# Which of the crystals with the wurtzite structure has the longitudinal speed of sound we are after?

The task is to find which of 12 crystals with the wurtzite structure has a longitudinal speed of sound of 5.0 km/s, within 0.1 km/s. We shall calculate the longitudinal speed of sound with SevenNet-0 in SevenNet, taking one candidate after another.

The table below lists the mean nearest-neighbour distance of each candidate, taken from earlier calculations.

| candidate | mean nearest-neighbour distance (Å) |
|---|---|
| GeSn | 2.687 |
| CdO | 2.226 |
| InN | 2.184 |
| MgS | 2.465 |
| CdS | 2.573 |
| NbN | 1.971 |
| CdSe | 2.689 |
| ZnTe | 2.677 |
| InSb | 2.874 |
| MgSe | 2.598 |
| ZnSe | 2.487 |
| WN | 2.006 |

We can use earlier results for crystals with the wurtzite structure here: those with a larger mean nearest-neighbour distance mostly have a lower longitudinal speed of sound, so this guides the choice.

We begin with ZnSe, which gives a longitudinal speed of sound of 4.2 km/s. The result is below the target, so the next candidate should have a smaller mean nearest-neighbour distance. We choose CdO, with 2.226 Å, and get 4.2 km/s. We are below the target, so we go to WN, whose mean nearest-neighbour distance is smaller at 2.006 Å. This gives 5.0 km/s. This is close enough, so this crystal is our answer after three runs.